This memo tracks a search: for HgSiBi2 (P3m1), what pressure brings the lattice parameter a to 4.378 Å within 0.010 Å? Each run uses PBEsol in GPAW 26.7.0. We can run the calculations at 0, 1.5, 3, 4.5 and 6 GPa and at no other settings.

Starting point: 0 GPa, which gives 4.551 Å. So far the result is too high. We know that pressure usually shortens the lattice parameters, so that points to 1.5 GPa as the next setting. It gives 4.488 Å. A straight line through the last two runs reaches the target at about 4.1 GPa. The nearest available setting is 4.5 GPa, which gives 4.374 Å. That is inside the tolerance, so the search stops here after three runs.